This section searches 11 crystals of two elements for a minimum direct gap of 1.37 eV ± 0.20 eV. Calculations use vdW-DF3-opt1 in Quantum ESPRESSO, one candidate at a time.

The volume per atom of each candidate is known from earlier calculations:

| candidate | structure | volume per atom (Å³) |
|---|---|---|
| Sb2S3 | P-3m1 | 24.468 |
| WO3 | P4/nmm | 14.019 |
| BN | Fmm2 | 8.917 |
| ZnTe | wurtzite | 28.179 |
| SrC2 | C2/m | 18.693 |
| CaF2 | fluorite | 13.238 |
| GaSe | R3m | 24.294 |
| SnS2 | CdI2 type | 22.709 |
| Ga2O3 | C2/m | 10.625 |
| Sb2Te3 | P-3m1 | 32.980 |
| GaN | P4_2/mnm | 11.999 |

For crystals of two elements, earlier results indicate that the minimum direct gap is mostly smaller where the volume per atom is larger. Candidates are selected accordingly.

First calculated: SrC2, with a minimum direct gap of 2.54 eV.

Since the value is above the target, SnS2 is chosen for its larger volume per atom (22.709 Å³). Result: 1.44 eV.

The crystal sought has been found, after two runs.